### Choosing the share of Sb replaced by Bi that gives VFeSb (half-Heusler) a target Poisson's ratio

In this exercise we ask at which share of Sb replaced by Bi the Poisson's ratio of VFeSb (half-Heusler) reaches 0.4049, within 0.0030. We answer it with PBEsol calculations in the unnamed plane-wave code. Keep in mind that results can be obtained for 0, 25, 50, 75 and 100 % only, so those are the settings we can check.

As a starting point we take 0 %, which gives 0.3394. We began at one end of the range and got a value below the target. The search can only continue in one direction now. Trying 50 % gives 0.3781. The last two runs define a straight line that meets the target at around 85 %. At 75 %, the closest setting, we get 0.4062. That is close enough to the target of 0.4049, and we can stop.